Which of these 9 crystals that contain hafnium has a mean nearest-neighbour distance of 2.59 Å, within 0.03 Å? We find out by running PET-MAD-S 1.6+D3(BJ) in UPET on one candidate at a time.

We start with what we have, the mean atomic mass of every candidate:

```
candidate       structure  mean atomic mass (u)
Hf3N4               Fd-3m                 84.50
HfGeO4              I-4m2                 52.52
ZrHfSe2S2            P3m1                 81.96
Ba2HfTiO6           Fm-3m                 59.70
ZrHfMo4O16           C2/m                 41.34
HfPtSi       half-Heusler                133.89
HfTi3O8                Cm                 37.51
Hf3Si3N8               C2                 52.27
ZrHf3Sn4S16          P2/m                 67.27
```

If we look at earlier results for crystals that contain hafnium, a higher mean atomic mass mostly comes with a larger mean nearest-neighbour distance. We choose the next candidate with that in mind.

1. We try ZrHf3Sn4S16 first and find 2.55 Å.
2. That lands too low. We choose ZrHfSe2S2, which has a higher mean atomic mass of 81.96 u, and get 2.59 Å.

This crystal fits 2.59 Å, and the search ends here after two runs.